# The minimum direct gap of AlN (rock salt) as a function of thickness of a film with (110) faces, and where it hits the target

The aim is to find the thickness of a film with (110) faces at which AlN (rock salt) has a minimum direct gap of 3.197 eV, to within 0.004 eV. The runs use PBE0@PBE in GPAW 26.7.0. All structures used here come from a prior relaxation with PBEsol. Only the settings 5.7, 11.5, 17.2 and 22.9 Å are available, so the search is limited to these values.

At 17.2 Å, the first result is 3.188 eV.

That is too low. One run does not show which way to go, so a second run follows at 11.5 Å. It gives 3.119 eV.

The value moved away from the target, so we turn around and try 22.9 Å. The result is 3.198 eV.

That is within the tolerance, and the search ends after three runs.